## In search of the right thickness of a film with (10-10) faces: the mean nearest-neighbour distance of Ag (hcp)

My question here is simple: what thickness of a film with (10-10) faces brings the mean nearest-neighbour distance of Ag (hcp) to 2.814 Å, give or take 0.001 Å? To find out, I ran PBEsol calculations in VASP. Only the following settings could be computed: 7.5, 9.9, 12.4 and 14.9 Å.

I began with 14.9 Å, which gives 2.830 Å. At the edge of the available range, the first setting gives a value above the target. The search is thus restricted to one side. Setting 12.4 Å is tried next and yields 2.826 Å. That step went the right way but not far enough, so I went further, to 9.9 Å. It gives 2.817 Å. I moved the right way but fell short, so next came 7.5 Å, which gives 2.814 Å. This falls within the tolerance, and I stopped there.